Finding the biaxial strain in the (001) plane that gives Sr3Hf2O7 (I4/mmm) the wanted strain normal to the plane

The task here is to find the biaxial strain in the (001) plane at which Sr3Hf2O7 (I4/mmm) has a strain normal to the plane of 0.511 %, allowing 0.090 % either way. The calculations use r2SCAN in the unnamed code. I can only run the calculation at the following settings: -1.6, -0.8, +0.8 and +1.6 %.

My first run is at +1.6 %. The result is -0.863 %.

My result is too low at this point. Since a crystal that is stretched in a plane usually gets thinner across it, the next setting should be -0.8 %. It gives 0.448 %.

This is within the tolerance, so the search ends here.